Selecting from elemental crystals by Fermi velocity

We seek, among 10 elemental crystals, a crystal whose Fermi velocity is 15.2 ×10⁵ m/s to within 0.4 ×10⁵ m/s. Each candidate is calculated in turn using AM05 in Quantum ESPRESSO 7.5. Earlier calculations give the following values of volume per atom for the candidates.

| candidate | volume per atom (Å³) |
|---|---|
| Ir (bcc) | 14.47 |
| Pt (fcc) | 14.93 |
| Ti (hcp) | 16.78 |
| Pt (bcc) | 15.09 |
| Cu (fcc) | 11.21 |
| Mo (hcp) | 15.59 |
| Sn (I4/mmm) | 26.15 |
| Ag (fcc) | 16.67 |
| Sb (bcc) | 25.77 |
| Bi (hcp) | 30.21 |

Among elemental crystals, a larger volume per atom mostly goes with a higher Fermi velocity, according to earlier results. The search uses this rule.

1. Start with Pt (bcc). The result is 6.9 ×10⁵ m/s.
2. This is too low, so a crystal with a larger volume per atom is tried next: Sb, whose volume per atom is 25.77 Å³. It gives 14.7 ×10⁵ m/s.
3. A linear estimate based on the last two runs points to a volume per atom of about 26.45 Å³. Sn, at 26.15 Å³, is the nearest remaining choice and gives 15.1 ×10⁵ m/s.

This crystal is the one sought, and the search ends.